The pressure needed for a given change in volume per atom of Zn6B2C3O3 (Pmm2)

For Zn6B2C3O3 (Pmm2), the question is which pressure gives a change in volume per atom of -4.227 %, with a tolerance of 0.500 %. The runs use PBE in Quantum ESPRESSO. Calculations are available only at 3, 6, 9 and 12 GPa.

Starting at 12 GPa, the result is -13.910 %. At the first setting, which lies at the edge of the range, the value was too low. The search continues on the only side left, with 9 GPa, and the result is -11.213 %.

A straight line through the last two runs reaches the target at about 1.2 GPa. The nearest available setting is 3 GPa, which gives -3.251 %. Since the target falls between the values at 3 GPa and 9 GPa, a run is made at 6 GPa, which lies in between. It gives -5.848 %. Neither 3 GPa nor 6 GPa gives a result within the tolerance, even though they are neighbours and the target of -4.227 % lies between their results. The closer one is 3 GPa, at -3.251 %. A straight-line estimate puts the target at about 4.1 GPa.